## Tuning the mean nearest-neighbour distance of ZnSiO3 (C2/m) by biaxial strain in the (010) plane

At which biaxial strain in the (010) plane does the mean nearest-neighbour distance of ZnSiO3 (C2/m) reach 1.7753 Å, within 0.0009 Å? Calculations with PBE in GPAW answer this. Calculations can be done at -2.4, -1.6, -0.8 and 0 % and at no other setting.

The first run, at 0 %, gives 1.7822 Å. It is known that stretching a crystal usually moves its atoms apart. With the current value too high, the search continues at −1.6 %, which yields 1.7693 Å. The last two runs, joined by a straight line, point to about −0.86 %. At −0.8 %, the nearest setting available, the result is 1.7757 Å. With this value the target of 1.7753 Å is met, and no further run is needed.

The table below lists every run described above, in the order in which it was made.

| strain (%) | mean nearest-neighbour distance (Å) |
|---|---|
| 0 | 1.7822 |
| −1.6 | 1.7693 |
| −0.8 | 1.7757 |